The task is to find the biaxial strain in the (001) plane at which Si3Ge3Sn4 (Imm2) has a mean nearest-neighbour distance of 2.5361 Å. A deviation of 0.0010 Å is allowed. Each run is a calculation with GFN1-xTB, done in tblite. A calculation is possible at -4.5, -3, -1.5 and 0 %, but at no other setting.

At 0 %, the first calculation gives 2.5467 Å. We have a value that is too high. It is known that stretching a crystal usually moves its atoms apart. This points to -3 % as the next setting. That run gives 2.5274 Å. The last two runs define a straight line. On it, the target lies at roughly -1.6 %. The closest setting we can use is -1.5 %, which gives 2.5367 Å. This is within the tolerance, so the search ends.

Here are the runs from this exercise, listed in the order they were made.

<table>
<tr><th>strain (%)</th><th>mean nearest-neighbour distance (Å)</th></tr>
<tr><td>0</td><td>2.5467</td></tr>
<tr><td>-3</td><td>2.5274</td></tr>
<tr><td>-1.5</td><td>2.5367</td></tr>
</table>